**Selecting from crystals of space group P4/mmm that contain phosphorus by heat capacity at 300 K**

Our target is a heat capacity at 300 K of 24.18 J/(K·mol of atoms), with a tolerance of 0.04 J/(K·mol of atoms). The candidates are 8 crystals of space group P4/mmm that contain phosphorus. We compute their heat capacities at 300 K one by one with PBEsol in Quantum ESPRESSO 7.5. We already know the mean nearest-neighbour distance for every candidate from earlier calculations. They are collected in the following table.

```
candidate  mean nearest-neighbour distance (Å)
Sc2AsP                                   2.666
Y2PS                                     2.761
Y2AsP                                    2.838
Sc2SbP                                   2.774
La2PS                                    2.943
Y2SbP                                    2.938
La2AsP                                   3.023
La2SbP                                   3.115
```

For crystals of space group P4/mmm that contain phosphorus, earlier results link the mean nearest-neighbour distance to the heat capacity at 300 K. A larger mean nearest-neighbour distance mostly comes with a higher heat capacity at 300 K. The search follows this trend.

The first candidate is Sc2AsP. Its heat capacity at 300 K comes out as 22.89 J/(K·mol of atoms).

Too low. Next comes La2AsP, with a larger mean nearest-neighbour distance of 3.023 Å. It yields 24.15 J/(K·mol of atoms).

This lies within the tolerance. The search therefore stops at this crystal.